# Matching a required lattice parameter a within crystals of the NiAs type

The aim is to find which of 11 crystals of the NiAs type has a lattice parameter a of 3.41 Å, to within 0.04 Å. The lattice parameter a is calculated for one candidate at a time with PBE in CP2K 2026.2. Each candidate's mean atomic mass is available beforehand and is given in the table.

```
candidate  mean atomic mass (u)
NbAs                      83.91
ZrN                       52.62
PtSn                     156.90
PdBi                     157.70
GaAs                      72.32
CoSi                      43.51
PtGe                     133.86
PtPb                     201.14
PtSi                     111.58
InTe                     121.21
CdAu                     154.69
```

Candidates are picked using a trend seen in earlier results for crystals of the NiAs type, where a higher mean atomic mass mostly goes with a larger lattice parameter a.

The first calculation, for PtSn, gives a lattice parameter a of 4.22 Å.

As the result is too high, the search moves to a lower mean atomic mass, choosing GaAs (72.32 u). This gives 3.78 Å.

Since this lies above the target, the next candidate is CoSi, with a lower mean atomic mass of 43.51 u. It gives 3.38 Å.

This crystal is therefore the one that was looked for, and no further candidates need checking.